### Locating the pressure that yields a desired lattice parameter a for Pb3SeS2 (Immm)

This section locates the pressure at which the calculated lattice parameter a of Pb3SeS2 (Immm) equals 4.14 Å, within 0.01 Å. All runs use PBEsol in VASP 6.6.1. Runs can be carried out only at 0, 2, 4, 6 and 8 GPa, with no intermediate settings.

The first run, at 0 GPa, gives 4.22 Å. 4 GPa is chosen next because the value is too high and pressure usually shortens the lattice parameters. This run gives 4.13 Å. The result is close enough to the target of 4.14 Å, so no further runs are needed. Between the runs, the exact value of 4.14 Å corresponds to about 3.56 GPa.